### Search for the biaxial strain in the (001) plane that gives GeSnO4 (Cmmm) the wanted strain normal to the plane

The aim is to find the biaxial strain in the (001) plane at which GeSnO4 (Cmmm) has a strain normal to the plane of 0.7 % (within 0.1 %), using PBE calculations carried out with VASP 6.6.1. At -2, -1, +1 and +2 %, and at no other setting, runs could be performed.

Starting at +2 %, the calculation yields −1.2 %. It is known that a crystal that is stretched in a plane usually gets thinner across it. With the current value too low, +1 % is chosen next and yields −0.6 %. A linear estimate from the last two points puts the target near −1.2 %, so the next run is at −1 %, the closest available setting. It yields 0.7 %. The search stops at −1 %, which gives 0.7 % and so meets the target.